A target ionisation energy among films with (010) faces

The aim is to find, among 13 films with (010) faces, one with an ionisation energy of 4.93 eV, within 0.10 eV. Candidates are calculated one after another with PBE in GPAW. The structures were relaxed with a different method, PBEsol, before these calculations. Known values of the band gap, from earlier calculations, are listed for each candidate below.

```
candidate       crystal structure                     film  band gap (eV)
ZnCdSnO4(010)                   –  10 Å, Zn at the surface            1.0
SrF2(010)                    Pnma                    7.5 Å            6.1
AlGa5P6(010)                   Cm                   11.5 Å            1.1
Hf2In2O7(010)                C2/m                   13.5 Å            2.7
ZrHfO4(010)                    Pc                   15.1 Å            3.5
ScGaN2(010)                Pmc2_1                   11.8 Å            1.6
AlGa2AsP2(010)                 Cm                    7.8 Å            1.2
ZnCdF4(010)                  Cmmm                   14.0 Å            2.7
CaMgC2N4(010)                C2/m                    8.6 Å            3.1
ZnCd2SeS2(010)               Imm2                   12.2 Å            1.5
Rb4PdPtC4(010)               C2/m                   10.7 Å            0.5
ScAlIn2N4(010)                  –   9 Å, Al at the surface            0.8
LiLa2TaO6(010)             P2_1/c                   11.5 Å            3.5
```

In films with (010) faces, as earlier results show, the ionisation energy mostly rises with the band gap: a larger band gap goes with a higher ionisation energy. This guides the search. For a start, Hf2In2O7(010) is taken. Its ionisation energy is 7.00 eV. That is too high, so the next candidate has a smaller band gap: ScAlIn2N4(010), with 0.8 eV. It gives 4.71 eV. A straight line through the last two results puts the target at a band gap of about 1.0 eV. Of the remaining candidates, ZnCdSnO4(010) comes nearest, with 1.0 eV, and gives 6.79 eV. Given the rule of the search and the results of three runs, the wanted band gap should be between 0.8 eV and 1.0 eV. No candidate that has not yet been tried has a value in that span, so the search ends without a match. The best result was 4.71 eV, for ScAlIn2N4(010).